Task: find the biaxial strain in the (110) plane at which the volume per atom of AlAs (zinc blende) reached 23.23 Å³, within 0.05 Å³. Calculations were run with PBEsol in Quantum ESPRESSO. Settings available for the runs: -0.75, 0, +0.75 and +1.5 %. Nothing in between could be run.

The first run, at +0.75 %, gave 23.14 Å³.

Result too low. Because stretching a crystal usually gives it more volume, the search moved to +1.5 %, which returned 23.38 Å³. The search ended without a match. The target, 23.23 Å³, lay between the results for +0.75 % and +1.5 %, two neighbouring settings, yet both missed it by more than the tolerance. +0.75 % came closest at 23.14 Å³. Linear interpolation put the target at roughly +1.03 %.